# Searching crystals of space group P3m1 for a chosen elastic constant C11

We're looking among 9 crystals of space group P3m1 for one with an elastic constant C11 of 322.26 GPa, give or take 20.00 GPa. Each candidate is calculated with MACE-MPA-0 in MACE, one after the other.

From earlier calculations, we already know the volume per atom of each candidate:

```
candidate   volume per atom (Å³)
Zn5HgTeS5                   22.3
InCoNi2Sb                   15.7
Al3In3AsP5                  24.0
Cd8TeSe3S4                  29.0
CrWMoN3                      9.6
Ge7Sn                       24.9
AlIn2P2N                    20.8
Ta2Mo2CN3                   10.7
MnFePd9Pt                   15.2
```

Among crystals of space group P3m1, a larger volume per atom has mostly gone with a lower elastic constant C11 in earlier results, so we can use the volume per atom as a guide. So we try Ge7Sn first, and the elastic constant C11 is 114.74 GPa. The result is below the target, so we pick a crystal with a smaller volume per atom, namely InCoNi2Sb at 15.7 Å³, and get 197.04 GPa. Since that's too low, we look for a smaller volume per atom. For Ta2Mo2CN3 the volume per atom is 10.7 Å³, and the result is 550.78 GPa. Fitting a straight line through the last two results gives a volume per atom near 13.9 Å³. We pick MnFePd9Pt, at 15.2 Å³, the nearest one left, and get 266.05 GPa. So where does that leave us? Going by the results so far and the rule we used to steer the search, the crystal we want should have a volume per atom somewhere between 10.7 Å³ and 15.2 Å³. None of the candidates we haven't tried yet falls in that window. The closest we got was MnFePd9Pt, at 266.05 GPa, so after four runs this is where the search ends without a match.